Here we search among 16 crystals that contain zirconium for a crystal with a maximum zone-centre phonon frequency without LO shift of 395.13 cm⁻¹, give or take 20.00 cm⁻¹. Each candidate is calculated separately with PET-OMat-S in UPET. Earlier calculations have already provided the mean nearest-neighbour distance for every candidate, as shown in the table below.

| candidate | structure | mean nearest-neighbour distance (Å) |
|---|---|---|
| ZrHfTi2N2 | Cmmm | 2.1472 |
| ZrTiGe | P4/nmm | 2.6492 |
| ZrTaSi2 | P4/mmm | 2.6251 |
| ErZrC4 | Pmmm | 1.9045 |
| Zr3TiAl3Sn | Pm | 2.9245 |
| ZrCdSbN | P3m1 | 2.2800 |
| Zr2TiNbN2 | Amm2 | 2.1638 |
| ZrTi2Nb2N5 | Imm2 | 2.1611 |
| ZrHf2MoN4 | P4mm | 2.1874 |
| Zr2RuC | P6_3/mmc | 2.4373 |
| Zr2NbC | P6_3/mmc | 2.5010 |
| ZrCo | CsCl type | 2.7654 |
| ZrTa3Si4 | Pm | 2.5385 |
| Zr4Ir7Ge6 | Im-3m | 2.6498 |
| ZrHf2N2 | R3m | 2.2764 |
| ZrHf2TiN4 | P2/m | 2.2340 |

Earlier work on crystals that contain zirconium shows a trend that helps here, since a larger mean nearest-neighbour distance tends to come with a lower maximum zone-centre phonon frequency without LO shift. Following this trend, we can pick the next candidate more sensibly.

The first candidate is Zr4Ir7Ge6, and the calculation gives a maximum zone-centre phonon frequency without LO shift of 256.90 cm⁻¹. This is too low, so we next try a crystal with a smaller mean nearest-neighbour distance: Zr2RuC, whose mean nearest-neighbour distance is 2.4373 Å. It gives 511.10 cm⁻¹. Estimate by straight line: mean nearest-neighbour distance ≈ 2.5342 Å. Next ZrTa3Si4 (2.5385 Å): 434.52 cm⁻¹. From a linear estimate based on the last two results, the target lies at a mean nearest-neighbour distance of about 2.5906 Å. Among those left, ZrTaSi2 is nearest (2.6251 Å) and gives 404.54 cm⁻¹. With this result we have found the crystal we were after, and no further calculations are needed. In total, the search for 395.13 cm⁻¹ took four runs.